Among 10 crystals that contain nickel, which one has a maximum zone-centre phonon frequency without LO shift of 229.5 cm⁻¹, within 9.0 cm⁻¹? r2SCAN calculations in VASP 6.6.1 are run for one candidate at a time. The mean nearest-neighbour distance of each candidate is known from earlier calculations. The table lists them.

```
candidate              mean nearest-neighbour distance (Å)
ScNiBi (half-Heusler)                               2.6917
MnNi (P4/mmm)                                       2.5286
NiCu (P4/mmm)                                       2.4870
MnNiSb (half-Heusler)                               2.5512
ScNiAs (half-Heusler)                               2.5111
Al2Ni (I4/mmm)                                      2.5351
ScNiP (half-Heusler)                                2.4493
NiRuSi (half-Heusler)                               2.3691
NiSi3P4 (I-42m)                                     2.1946
ScNiSb (half-Heusler)                               2.6348
```

For crystals that contain nickel, earlier results indicate that the maximum zone-centre phonon frequency without LO shift is mostly lower where the mean nearest-neighbour distance is larger. The search uses this to decide which candidate to try.

First candidate: NiCu, with 286.1 cm⁻¹.

The result is above the target. MnNiSb has a larger mean nearest-neighbour distance (2.5512 Å) and is tried next. It gives 230.8 cm⁻¹.

That matches 229.5 cm⁻¹. Search done after two runs.